# Matching a wanted transverse speed of sound within crystals of space group C2/m that contain palladium

Target: a transverse speed of sound of 2.86 km/s, with a tolerance of 0.06 km/s, from a pool of 15 crystals of space group C2/m that contain palladium. We calculate candidates one by one with MACE-MPA-0 in MACE. Earlier calculations give the volume per atom of each candidate. The table below lists them.

```
candidate,volume per atom (Å³)
CaHfPd4P4,16.261
Pd2RhIr,14.684
Fe4NiPd2Pt,13.442
Pd2Pt3,15.496
Ni3Pd,12.124
Co2PdPt,13.609
Co3Pd2Si10,14.198
PdPt3Si8,16.284
HgPd2Pt,16.704
Fe2PdPt,14.165
CoNi2Pd,12.227
Ni5Pd,11.755
Pd3PtSi8,16.157
Ni3Pd2,12.838
Co3Pd,12.213
```

For crystals of space group C2/m that contain palladium, earlier results point to a pattern: when the volume per atom is larger, the transverse speed of sound is mostly lower. We choose candidates with that in mind.

1. For Ni3Pd2, the first candidate, the transverse speed of sound is 2.50 km/s.
2. Too low. We move to a smaller volume per atom and take Ni5Pd, with 11.755 Å³, which gives 2.98 km/s.
3. From the last two results, a straight line gives a volume per atom of about 12.026 Å³. Closest among the rest is Ni3Pd at 12.124 Å³, which gives 2.90 km/s.

So this crystal is the one we were looking for.